**The strain normal to the plane of HfSiC2 (P3m1) as a function of biaxial strain in the (0001) plane**

For HfSiC2 (P3m1), we seek the biaxial strain in the (0001) plane at which the strain normal to the plane comes to -2.0 % within 0.2 %, using PBEsol calculations in GPAW. Calculations are available only at -1.6, -0.8, +0.8 and +1.6 %, so the answer must be chosen from these settings.

The search begins at -1.6 % with a value of 1.7 %. It is known that a crystal that is stretched in a plane usually gets thinner across it. The present value is too high, so the search moves to +0.8 % and obtains -0.9 %. The last two points, joined by a straight line, meet the target at roughly +1.82 %. The closest available setting is +1.6 %, with a result of -1.9 %. The result is within the tolerance, which ends the search after three runs.